Which of 14 crystals that contain gallium has a band gap of 1.11 eV, within 0.05 eV? Candidates were calculated one after another with PBE in Quantum ESPRESSO 7.5. For each candidate, the table below lists the volume per atom from earlier calculations.

| candidate | structure | volume per atom (Å³) |
|---|---|---|
| GaIn3SbAs3 | R3m | 29.780 |
| GaSb2As2P | I-4m2 | 28.476 |
| Al2Ga4As3P3 | P3m1 | 22.232 |
| Ga2InSb3 | P3m1 | 32.059 |
| YGaN2 | Pmc2_1 | 14.726 |
| CaGa2P2 | P6_3/mmc | 21.432 |
| GaIn5P6 | P31m | 25.369 |
| Al2GaSb2As | P3m1 | 27.758 |
| Sc4GaIn2N7 | Imm2 | 11.706 |
| AlGa3Sb2As2 | P3m1 | 26.727 |
| ScGaN2 | P-4m2 | 13.190 |
| GaInCdSe4 | I-4 | 28.182 |
| GaGe3 | Fm-3m | 19.250 |
| GaIn3As2P2 | Cm | 26.480 |

Earlier results for crystals that contain gallium show that those with a larger volume per atom mostly have a smaller band gap, and this trend guided the choice of candidates. With CaGa2P2 as the first candidate, the band gap is 0.18 eV. Next, Sc4GaIn2N7 was chosen for its smaller volume per atom of 11.706 Å³, since the previous value was too low. It yields 1.13 eV. No other candidates were needed, because this crystal meets the target of 1.11 eV within the tolerance.